Finding the biaxial strain in the (001) plane at which PtIrSi2 (P2_1/m) reaches a target in-plane stress

The aim is the biaxial strain in the (001) plane at which PtIrSi2 (P2_1/m) has an in-plane stress of 2.63 GPa, to within 0.50 GPa. Calculations use PBE in VASP 6.6.1. Runs are restricted to -1.5, -0.75, +0.75 and +1.5 %, and the search is confined to these settings.

Starting at -0.75 %, the result is -2.75 GPa. It is known that more stretching needs more tensile stress. Because the current value is too low, the next run used +1.5 % and obtained 4.94 GPa. Drawing a straight line through the last two results puts the target near +0.82 %. The run at +0.75 %, the nearest setting, gives 2.57 GPa. This is within the tolerance. The search is complete after three runs.